A crystal with a mean nearest-neighbour distance of 2.1920 Å, within 0.0300 Å, is sought among 10 crystals that contain lead. One candidate at a time is calculated with rev-vdW-DF2 in VASP.

Below, each candidate is listed with its known mean atomic mass.

```
candidate,structure,mean atomic mass (u)
La2SnPbO2,P4mm,105.95
BaSn2PbO6,Amm2,67.79
PbSnS2,P3m1,97.51
MgPbO2,Amm2,65.88
Ge3Pb5O8,Cm,86.37
MgPbS2,P3m1,73.91
PbTe,P6_3mc,167.40
GePb,R-3m,139.91
HgPbSb2Te5,P3m1,143.26
GePb3C2,P6_3mc,119.71
```

Earlier results are available for crystals that contain lead. They show that the mean nearest-neighbour distance mostly rises with the mean atomic mass, so a higher mean atomic mass points to a larger mean nearest-neighbour distance. This guides the selection.

Candidate 1 is PbTe. Its mean nearest-neighbour distance is 3.0280 Å.

Since the value is too high, MgPbS2 is taken next for its lower mean atomic mass of 73.91 u. The result is 2.5491 Å.

This result is too high, so the next candidate should have a lower mean atomic mass. It is MgPbO2, with a mean atomic mass of 65.88 u, and gives 2.1574 Å.

A linear estimate from the last two results places the target near a mean atomic mass of 66.59 u. The closest remaining candidate is BaSn2PbO6, at 67.79 u, which gives 2.1809 Å.

This value is within the tolerance. The search ends with this crystal, after four runs.